I looked for a crystal among 13 crystals that contain oxygen whose minimum direct gap is 11.02 eV to within 0.20 eV, computing one at a time with HISS+SOC in the unnamed code.

Previous calculations provide the volume per atom for each candidate, listed below.

```json
[
  {"candidate": "Sr2ZnWO6", "structure": "I4/m", "volume per atom (Å³)": 12.3},
  {"candidate": "SiSn3O8", "structure": "Cmmm", "volume per atom (Å³)": 10.6},
  {"candidate": "BaW2O6", "structure": "C2/m", "volume per atom (Å³)": 14.9},
  {"candidate": "MgP2O6", "structure": "C2/m", "volume per atom (Å³)": 11.2},
  {"candidate": "BaO", "structure": "P6_3/mmc", "volume per atom (Å³)": 24.5},
  {"candidate": "WO3", "structure": "ReO3 type", "volume per atom (Å³)": 13.3},
  {"candidate": "Ca2ZnWO6", "structure": "I4/m", "volume per atom (Å³)": 11.6},
  {"candidate": "SrO", "structure": "rock salt", "volume per atom (Å³)": 16.9},
  {"candidate": "MgNb2O6", "structure": "C2/m", "volume per atom (Å³)": 12.2},
  {"candidate": "HfSn3O8", "structure": "Cmmm", "volume per atom (Å³)": 12.0},
  {"candidate": "MgAs2O6", "structure": "C2/m", "volume per atom (Å³)": 12.3},
  {"candidate": "BeO", "structure": "wurtzite", "volume per atom (Å³)": 6.8},
  {"candidate": "CdO", "structure": "wurtzite", "volume per atom (Å³)": 16.0}
]
```

The choice uses a trend from earlier results for crystals that contain oxygen: where the volume per atom is larger, the minimum direct gap is mostly smaller.

The first candidate is MgAs2O6, with a minimum direct gap of 6.25 eV. Fell short. Next, BeO, whose volume per atom is smaller at 6.8 Å³, gives 10.99 eV. So this one matches 11.02 eV, and the search ends here.